This section describes a search among 12 crystals of space group Amm2 that contain oxygen for one whose Debye temperature equals 359.6 K, within 8.0 K. Each candidate is calculated individually with MACE-MPA-0 in MACE 0.3.16.

Earlier calculations provide the volume per atom for every candidate, as summarised in the following table.

```
candidate   volume per atom (Å³)
Li2NbVO6                  13.976
KScSn2O6                  13.852
BaSrTa2O6                 13.873
Ba2ScTaO6                 14.571
ZnCu5O6                   11.227
Li8ZrSnO8                 11.118
ScTaSn2O6                 14.504
SrY4PbO8                  15.563
Ca3Ti2SnO9                15.358
Li8TiSnO8                 10.692
Cd2SeSO8                  14.604
ScTaGe2O6                 13.878
```

For crystals of space group Amm2 that contain oxygen, previous results indicate that the Debye temperature is mostly lower where the volume per atom is larger. The next candidate is chosen on this basis. For Li8ZrSnO8, the first crystal considered, the calculation gives 517.9 K. Being above the target, this result points to a crystal with a larger volume per atom. Li2NbVO6, whose volume per atom is 13.976 Å³, gives 331.3 K. A linear estimate from the two most recent results puts the target near a volume per atom of 13.543 Å³. The nearest remaining candidate is KScSn2O6 (13.852 Å³), which yields 480.2 K. The value lies above the target. The search therefore moves to ScTaGe2O6, whose volume per atom of 13.878 Å³ is larger, and obtains 326.5 K. Since the result falls short of the target, the next candidate should have a smaller volume per atom. BaSrTa2O6, at 13.873 Å³, is selected and yields 354.8 K. This crystal meets the criterion, and no further candidates need to be examined.